To identify which of 9 gallium-doped crystals had a substitution energy of 0.58 eV within 0.03 eV, the candidates were calculated individually with SevenNet-l3i5 in SevenNet.

The table below gives the change in volume per atom of every candidate, as known from previous calculations.

```
candidate   crystal structure                      defect  change in volume (%)
Ba2SrTi3O9               P4mm  Ga-doped, cell of 30 atoms                 -0.82
CdCu2SiS4              Pmn2_1  Ga-doped, cell of 32 atoms                  1.30
Si5Ge3                    R3m  Ga-doped, cell of 32 atoms                  0.81
NaZnAs                 P4/nmm  Ga-doped, cell of 24 atoms                  1.32
SiGe              zinc blende  Ga-doped, cell of 32 atoms                  0.64
ZnCdSe2                   R3m  Ga-doped, cell of 28 atoms                 -1.51
ZnGeO3                   Pnma  Ga-doped, cell of 40 atoms                  0.45
BeCo                CsCl type  Ga-doped, cell of 32 atoms                  3.09
GeSn2C                     Cm  Ga-doped, cell of 36 atoms                 -1.54
```

Earlier results for gallium-doped crystals showed that those with a larger change in volume per atom mostly had a higher substitution energy, and this guided the choice of candidates.

1. The first calculation, for Ga-doped Si5Ge3, yielded 0.13 eV.
2. Being too low, the result led to the choice of Ga-doped CdCu2SiS4, a crystal with a larger change in volume per atom of 1.30 %, which yielded 0.20 eV.
3. The value lay below the target, so the search moved to a larger change in volume per atom. For Ga-doped NaZnAs, with 1.32 %, the calculation gave 0.20 eV.
4. To raise the result, a candidate with a larger change in volume per atom was selected, namely Ga-doped BeCo (3.09 %). It gave 0.58 eV.

This crystal matched the target of 0.58 eV, and the search ended after four runs.